# Screening crystals that contain sulfur for a given density

This section identifies which of 16 crystals that contain sulfur reaches a density of 2.082 g/cm³ to within 0.300 g/cm³. Each candidate is calculated in turn with PBEsol+D3(BJ)+ATM in GPAW.

The candidates and their known mean atomic mass are as follows.

| candidate | structure | mean atomic mass (u) |
|---|---|---|
| Zn2SeS | P-4m2 | 60 |
| MgCdS2 | P4/mmm | 50 |
| Cd2SeS | P3m1 | 84 |
| Li2S | antifluorite | 15 |
| MgS | wurtzite | 28 |
| MgS | rock salt | 28 |
| MgS3 | Pmm2 | 30 |
| ZnS | wurtzite | 49 |
| PtS2 | CdI2 type | 86 |
| ZnS | zinc blende | 49 |
| PtS | P4_2/mmc | 114 |
| WSeS | P-3m1 | 98 |
| Na2S | antifluorite | 26 |
| SnSeS | P3m1 | 77 |
| TaSeS | P3m1 | 97 |
| ZrS | rock salt | 62 |

Among crystals that contain sulfur, a higher mean atomic mass mostly goes with a higher density, according to earlier results. The search uses this trend. For SnSeS, the first candidate, the density comes out as 5.629 g/cm³. Since the result exceeds the target, the next candidate has a lower mean atomic mass. This is MgS (wurtzite) (28 u), which gives 2.124 g/cm³. This crystal meets the target, and no further candidates are examined.